**Finding the strain along [010] under uniaxial stress that sets the volume per atom of WMo3S8 (Cm)**

We look for the strain along [010] under uniaxial stress at which WMo3S8 (Cm) has a volume per atom of 17.004 Å³. A deviation of up to 0.020 Å³ is accepted. Each run is a PBE+D3(BJ) calculation with VASP 6.6.1. Runs can be done at -2, -1, 0, +1 and +2 % and nowhere else. Any answer has to come from one of these settings.

We start at −1 %. The result is 17.119 Å³.

The search stands at a value that is too high. It is known that stretching a crystal usually gives it more volume. Following that, the next setting is −2 %. It gives 17.017 Å³. This value is close enough to the target of 17.004 Å³. The search took two runs.